### Finding the strain along [0001] under uniaxial stress that gives FeCo (WC type) the right density

At what strain along [0001] under uniaxial stress does FeCo (WC type) arrive at a density of 9.752 g/cm³, give or take 0.008 g/cm³? The search below answers this with PET-OMAD-S calculations in UPET 0.3.1. Runs are available at -1, 0, +1 and +2 % and at no other settings.

Starting at 0 %, the calculation returns 9.700 g/cm³. So far the result is too low. Physics offers a guide here: stretching a crystal usually lowers its density. Following that hint, the next run uses -1 % and yields 9.752 g/cm³. That falls inside the tolerance, which brings the search to a close.